**Target density of LaRhGe3 (I4mm) and the corresponding biaxial strain in the (110) plane**

This memo sets out a search for the biaxial strain in the (110) plane giving LaRhGe3 (I4mm) a density of 7.79 g/cm³ within 0.02 g/cm³, using r2SCAN calculations in the unnamed code. The settings that can be calculated are -2.4, -1.2, 0, +1.2 and +2.4 %. Values in between cannot be run.

The first run, at 0 %, gives 7.69 g/cm³. The value so far is too low. Since stretching a crystal usually lowers its density, the next setting is −2.4 %, on the side this indicates. It gives 7.90 g/cm³. A straight line through the last two runs suggests −1.1 %. The nearest setting that can be used is −1.2 %, giving 7.80 g/cm³. This meets the target of 7.79 g/cm³ within tolerance. The search is complete after three runs.

For reference, all runs are tabulated below in chronological order.

\begin{tabular}{lr}
\hline
strain (\%) & density (g/cm³) \\
\hline
0 & 7.69 \\
-2.4 & 7.90 \\
-1.2 & 7.80 \\
\hline
\end{tabular}